This section describes a search for the biaxial strain in the (0001) plane that brings the volume per atom of Si3Ge5 (P3m1) to 22.57 Å³, within a tolerance of 0.08 Å³. All runs used PET-OMat-S in UPET. The setting can take only the values 0, +1, +2 and +3 %, and no other values were available for the calculations.

We started at +3 %, which gives 23.57 Å³.

Our value is too high. We know that stretching a crystal usually gives it more volume, so the next setting to try is +1 %, and it yields 22.78 Å³.

A straight line through the last two runs reaches the target at about +0.5 %. The nearest available setting is 0 %, which gives 22.40 Å³.

No available setting meets the tolerance. The results for 0 % and +1 %, which are neighbours, bracket the target of 22.57 Å³, and of the two, 0 % comes closest with 22.40 Å³. Linear interpolation puts the target at about +0.4 %.